Ru (hcp): finding the isotropic strain that gives the wanted shortest interatomic distance

This report tracks a search: we vary the isotropic strain for Ru (hcp) until its shortest interatomic distance reaches 2.565 Å within 0.004 Å, calculating with r2SCAN in the unnamed plane-wave code. We restrict the search to -3, -1.5, -1 and 0 %, since the setup allows runs at these settings only.

The first result is 2.642 Å, at 0 %. The result so far is too high. Since stretching the lattice lengthens the bonds, the search moves to -1.5 %, which gives 2.602 Å. A linear estimate from the last two runs puts the target near -2.89 %. We run the nearest available setting, -3 %, and get 2.563 Å. This falls within the tolerance, which completes the search in three runs.